# A target band gap among crystals of three elements

The task: find, among 11 crystals of three elements, a crystal whose band gap is 0.92 eV within 0.10 eV. We run PBE+D3(BJ) in GPAW 26.7.0, one candidate at a time. Structure relaxation was done first, with PBE, and the values here build on those structures.

Listed below is the known mean atomic mass for each of the candidates.

| candidate | structure | mean atomic mass (u) |
|---|---|---|
| Cu2ICl | Pmc2_1 | 72.36 |
| Sr3BiN | Pm-3m | 97.17 |
| Al2SbP | Cm | 51.67 |
| Al2PN | Pmc2_1 | 24.74 |
| Al8SbP7 | Cm | 34.65 |
| Ga3Bi2P | Imm2 | 109.68 |
| InCuSe2 | I-42d | 84.08 |
| MgSiN2 | R-3m | 20.10 |
| Zn7HgSe8 | Pm | 80.63 |
| Be3HgS4 | P3m1 | 44.48 |
| Mg3SiO5 | R3m | 20.11 |

We can use what is known for crystals of three elements. In earlier results, those with a higher mean atomic mass mostly had a smaller band gap, so that is how we pick.

We start with MgSiN2: 4.17 eV. Since that is too high, we choose Ga3Bi2P, with a higher mean atomic mass of 109.68 u, and obtain 0.00 eV. Fit a straight line to the last two results and the target falls at a mean atomic mass of roughly 89.92 u. We take InCuSe2, with 84.08 u, and get 0.00 eV. That is too low, so the next pick has a lower mean atomic mass: Al2SbP, at 51.67 u. It gives 0.86 eV. That is close enough to 0.92 eV. This crystal is the answer, and the search took four runs.